Question: which of 11 crystals that contain selenium has a band gap of 0.76 eV, within 0.10 eV? The band gap is calculated with HSE06 in VASP 6.6.1, one candidate at a time. Structures had been relaxed with r2SCAN before these calculations. The mean atomic mass of each candidate is already known:

\begin{tabular}{lrr}
\hline
candidate & structure & mean atomic mass (u) \\
\hline
Ag3Bi2SbSe6 & P-3m1 & 111.4 \\
GaInSe2 & I222 & 85.6 \\
ZnSn4Se5 & I4/mmm & 93.5 \\
BeSe & zinc blende & 44.0 \\
Ba2CdSe2F2 & P-4m2 & 83.3 \\
Ga2TeSe2 & P1 & 85.0 \\
Sr2SeS & P4/mmm & 71.6 \\
La2ScAlSe6 & Fm-3m & 82.4 \\
Cd6TeSeS4 & P3m1 & 84.1 \\
ZnHgTeSe & P3m1 & 118.1 \\
TaNbSe5 & P2/m & 95.5 \\
\hline
\end{tabular}

The choice uses a trend from earlier results for crystals that contain selenium: where the mean atomic mass is higher, the band gap is mostly smaller.

Starting with ZnHgTeSe, the calculation gives 0.20 eV. To raise the result, the next crystal has a lower mean atomic mass: Ag3Bi2SbSe6, 111.4 u, giving 0.50 eV. Too low, so next a crystal with a lower mean atomic mass: TaNbSe5, at 95.5 u. It gives 0.00 eV. TaNbSe5 does not follow the guide, as its result moved away from the target. So more than mean atomic mass matters, and the search continues. To raise the result, the next crystal has a lower mean atomic mass: Cd6TeSeS4, 84.1 u, giving 0.77 eV. This crystal meets the target 0.76 eV, and the search ends.